## Share of Al replaced by In and the band gap of AlN (zinc blende)

The aim was to find the share of Al replaced by In at which the band gap of AlN (zinc blende) reached 1.211 eV, within 0.100 eV. Each run was an r2SCAN calculation in the unnamed plane-wave code. Only 0, 25, 50, 75 and 100 % were available as settings for the runs.

At 50 %, the first result was 1.537 eV. The result lay above the target, and a second point was needed to find the direction. At 75 % the value was 0.841 eV. No setting met the target. The target of 1.211 eV lay between the results for the neighbouring settings 50 % and 75 %, but neither result was within the tolerance. The closest was 50 %, with 1.537 eV. A straight line between the two results reaches the target at about 62 %.